Choosing the biaxial strain in the (001) plane for a set band gap in MgCdSn2P4 (I-4)

The question is which biaxial strain in the (001) plane brings the band gap of MgCdSn2P4 (I-4) to 0.71 eV within 0.01 eV. It is answered by runs with PBEsol in VASP. The available settings are limited to 0, +1, +2 and +3 %.

A first calculation at 0 % yields 0.87 eV. The first run used an end setting. Its result is too high. So the remaining candidates all lie on one side. The run at +2 % comes next. It yields 0.71 eV. The run at +2 % gives 0.71 eV, which meets the target. The search took two runs.